### Which share of S replaced by Se gives LiGaS2 (R3m) the wanted mean nearest-neighbour distance

At which share of S replaced by Se does LiGaS2 (R3m) have a mean nearest-neighbour distance of 2.31 Å, within 0.01 Å? The calculations below, done with PBEsol in GPAW, answer this. Settings other than 25, 50, 75 and 100 % cannot be run.

I started at 100 %, which gives 2.38 Å. With the first run at the limit of the range giving a value that was too high, every remaining setting lies on one side of it. Next in line was 75 %, which gave 2.36 Å. From a straight line through the last two points, the target falls at about 13 %. At 25 %, the nearest setting, the result is 2.29 Å. A linear estimate through the last two runs gives about 39 %. 50 % is the nearest setting there, with 2.31 Å. That is close enough to 2.31 Å, so no further runs are needed.